The target is a volume per atom of 29.7 Å³, with a tolerance of 0.8 Å³, among 13 crystals of two elements. Each candidate is calculated in turn with PW91 in GPAW.

Below, each candidate is shown with its mean atomic mass, which is available in advance.

```
candidate  structure  mean atomic mass (u)
SnSb       rock salt                   120
CuO        CsCl type                    40
SiC         wurtzite                    20
CdSe        wurtzite                    96
GaAs        wurtzite                    72
AlN         wurtzite                    20
CuO          WC type                    40
ZnS         wurtzite                    49
GaP         wurtzite                    50
TiO2        P4_2/mnm                    27
SiC           P6_3mc                    20
TaS2       CdI2 type                    82
GaSb           I-4m2                    96
```

Guided by earlier results for crystals of two elements, the search assumes that a higher mean atomic mass mostly means a larger volume per atom. The search begins with GaP, which gives 21.2 Å³. That is too low, so a crystal with a higher mean atomic mass comes next: CdSe, with 96 u. It gives 29.5 Å³. This crystal is the one that was looked for, found after two runs.